**Determining the strain along [001] under uniaxial stress that yields a target volume per atom in KTaO3 (cubic perovskite)**

The question considered here is which strain along [001] under uniaxial stress brings the volume per atom of KTaO3 (cubic perovskite) to 12.621 Å³, to within 0.020 Å³. It is answered by calculations in Quantum ESPRESSO with rVV10. Runs were possible at -4.5, -3, -1.5 and 0 % only, and the discussion below is confined to these settings.

As a starting point, the calculation at 0 % gives 13.032 Å³. At -1.5 %, the calculation gives 12.897 Å³. This setting was selected because the preceding value was too high and because stretching a crystal usually gives it more volume. A linear estimate based on the last two runs places the target near -4.6 %. The closest setting that can be used is -4.5 %, and there the result is 12.633 Å³. With this result, the target of 12.621 Å³ is met within the tolerance, and the search concludes after three runs.